**Identification of a crystal with a given minimum direct gap from among crystals of space group R32**

Using vdW-DF-cx in SIESTA 5.4.2, the minimum direct gap is calculated for one candidate after another, in order to find which of 8 crystals of space group R32 reaches 4.18 eV within 0.10 eV. Earlier calculations give the following values of formation energy for the candidates.

```
candidate  formation energy (eV/atom)
YAlO3                         -3.3395
LaYAl2S6                      -1.8394
LaYAl2O6                      -3.6645
Sc2H3Br3                      -1.3499
LuYO3                         -3.7717
YInO3                         -2.7258
LaYAl2Se6                     -1.3690
YScO3                         -3.7919
```

The choice is guided by earlier results for crystals of space group R32: where the formation energy is higher, the minimum direct gap mostly takes a smaller value.

1. Starting with LaYAl2Se6, the calculated minimum direct gap is 0.73 eV.
2. The result lies below the target. The next choice is therefore YScO3, whose formation energy of -3.7919 eV/atom is lower. Its result is 4.44 eV.
3. The last two results suggest, by a linear estimate, a formation energy of about -3.6221 eV/atom. LaYAl2O6 is closest among those left, at -3.6645 eV/atom. It yields 4.48 eV.
4. The rule of thumb fails for LaYAl2O6, whose result moved away from the target. The formation energy is thus not decisive on its own, and further candidates are calculated. Since the value is too high, a candidate with a higher formation energy is chosen, namely YAlO3 (-3.3395 eV/atom). The calculation gives 4.14 eV.

This lies within the tolerance, and the crystal is accordingly the one sought.